We search 12 crystals that contain titanium for a density of 11.3 g/cm³ within 0.2 g/cm³, running r2SCAN in VASP 6.6.1 for one candidate after another. Known values of the mean atomic mass for the candidates:

| candidate | mean atomic mass (u) |
|---|---|
| ZrHfTi2N4 (Cccm) | 52.7 |
| TiMoSi4 (P2_1/m) | 42.7 |
| Ti2CO2 (I-4m2) | 27.9 |
| Ti2FeNiO6 (R3) | 30.6 |
| Ti3WSi2Ge2 (Pmmm) | 66.1 |
| Hf4Ti2CN5 (P-3m1) | 74.3 |
| TiSiGe (Fdd2) | 49.5 |
| K2TiAg2Te4 (P4_2/mcm) | 94.7 |
| LiLaHfTiO6 (F-43m) | 46.8 |
| HfTi2MoN4 (P4mm) | 53.3 |
| Ti3V2Ge3 (P6_3/mcm) | 57.9 |
| TiSi3C4 (Amm2) | 22.5 |

For crystals that contain titanium, earlier results link a higher mean atomic mass to a higher density in most cases. This trend guides which candidate is tried next.

The first candidate is HfTi2MoN4, with a density of 8.6 g/cm³. The result is below the target. We move to a higher mean atomic mass and try Hf4Ti2CN5 (74.3 u), which gives 11.2 g/cm³. This is the crystal the search was looking for.